### A step-by-step screen of crystals of space group I-42d for a wanted elastic constant C11

Suppose we need a crystal with an elastic constant C11 of 63.2 GPa, within 2.0 GPa, and we have 12 crystals of space group I-42d to choose from. The elastic constant C11 is calculated with r2SCAN in GPAW 26.7.0, one candidate at a time. Before we start, it helps to look at what earlier calculations tell us. The following table gives the volume per atom for each candidate.

| candidate | volume per atom (Å³) |
|---|---|
| NaAlSe2 | 26.181 |
| GaAlAs2 | 22.928 |
| GaCuS2 | 18.800 |
| Ga2SiSe | 23.320 |
| MgSiP2 | 20.910 |
| GaAuTe2 | 29.984 |
| NaAlTe2 | 33.835 |
| AlAuTe2 | 30.000 |
| CdGeP2 | 22.475 |
| GaAgSe2 | 24.942 |
| MgGeAs2 | 24.677 |
| InAgS2 | 24.624 |

We can let earlier results guide the search. Among crystals of space group I-42d, those with a larger volume per atom have mostly shown a lower elastic constant C11.

Our first choice is CdGeP2. Its elastic constant C11 turns out to be 113.4 GPa. The result is too high. Following our rule, we turn to AlAuTe2, which has a larger volume per atom of 30.000 Å³, and obtain 73.9 GPa. Estimate by straight line: volume per atom ≈ 32.038 Å³. Next NaAlTe2 (33.835 Å³): 49.0 GPa. This is where the search finishes, and it finishes without finding the crystal we wanted. From what we have learned so far, and following the rule behind the search, its volume per atom ought to fall between 30.000 Å³ and 33.835 Å³. None of the remaining candidates has a volume per atom in that interval, so no further runs are needed. For reference, the best result came from AlAuTe2, at 73.9 GPa.